We ask at which biaxial strain in the (001) plane the density of states near the Fermi level of CrCoAs (P4/nmm) reaches 1.212 states/eV per atom, within 0.007 states/eV per atom, and answer this with LDA calculations in VASP. Runs are available at 0, +1.5, +3 and +4.5 % and at no other settings.

A first run at +1.5 % returns 1.112 states/eV per atom.

That falls short of the target. To find out which way the setting should move, we ran a second calculation at 0 %, which gives 1.071 states/eV per atom.

The linear estimate based on the last two runs is about +5.2 %. Running at +4.5 %, the nearest setting on offer, gives 1.209 states/eV per atom.

This is within the tolerance of the target value, so the search ends here after three runs.